Among 9 films that contain germanium, which reaches an ionisation energy of 4.421 eV to within 0.100 eV? Calculations with VASP at the r2SCAN level, one crystal at a time, decide it. Earlier calculations give the band gap of each candidate:

```
candidate        crystal structure              film  band gap (eV)
SiGe(10-10)                 P6_3mc  13.6 Å, H-capped            0.8
Si3GeSn2(11-20)               P3m1   4.1 Å, H-capped            2.2
CdGeAs2(110)                 I-42d             6.3 Å            0.7
SiGeN2O(010)                    Cc             8.5 Å            2.8
SiGe2(100)                    C2/m  17.8 Å, H-capped            1.0
Si2Ge(11-20)                  P3m1   5.8 Å, H-capped            1.7
MgGeO3(001)                   Pnma             7.4 Å            2.4
SrGeTeO6(11-20)               P312            10.2 Å            2.3
HfGeO4(100)                   Cmmm             6.5 Å            2.3
```

The choice is guided by earlier results for films that contain germanium: where the band gap is larger, the ionisation energy is mostly higher.

1. Starting with MgGeO3(001), the ionisation energy comes out as 6.990 eV.
2. Too high. Next is SiGe2(100), with the smaller band gap of 1.0 eV, giving 4.442 eV.

The result is within tolerance, so this is the crystal sought, and the search ends after two runs.